Problem: which of the 11 films that contain gallium has an ionisation energy of 5.45 eV, to within 0.07 eV? The ionisation energy is calculated with PBEsol in Quantum ESPRESSO 7.5, one candidate at a time. From earlier calculations, the band gaps of the candidates are as follows.

```
candidate,crystal structure,film,band gap (eV)
GaAuTeSe(11-20),R3m,6.4 Å,0.33
Ga2InAs3(110),Cmc2_1,12.0 Å,0.92
GaIn3O6(0001),–,"10 Å, Ga at the surface",1.74
AlGa4AsP4(11-20),R3m,7.8 Å,1.10
GaB2N3(100),Imm2,4.1 Å,0.97
AlGa2In2P5(010),Cm,5.9 Å,0.49
Al5GaO9(0001),–,"13 Å, Ga at the surface",4.02
AlGa3AsP3(11-20),R3m,7.8 Å,1.09
AlGa2As2P(11-20),P3m1,4.0 Å,1.72
AlGa3O6(100),–,"12 Å, Al at the surface",2.57
Al3Ga2As5(11-20),R3m,6.0 Å,0.19
```

For films that contain gallium, earlier results show the ionisation energy is mostly higher where the band gap is larger. That points the way.

Candidate 1 is GaAuTeSe(11-20), with an ionisation energy of 4.95 eV.

Since the value falls short of the target, we choose a larger band gap: AlGa3AsP3(11-20) (1.09 eV), which gives 5.36 eV.

A straight line through the last two results puts the target at a band gap of about 1.26 eV. Of those left, AlGa4AsP4(11-20) is nearest (1.10 eV) and gives 5.35 eV.

The result for AlGa4AsP4(11-20) moved away from the target, against the rule of thumb, so the band gap is not all that counts. The search continues. Since the value falls short of the target, we choose a larger band gap: GaIn3O6(0001) (1.74 eV), which gives 7.09 eV.

Too high. We therefore take AlGa2As2P(11-20), whose band gap is smaller (1.72 eV), and obtain 5.48 eV.

We have found the crystal matching 5.45 eV, after five runs.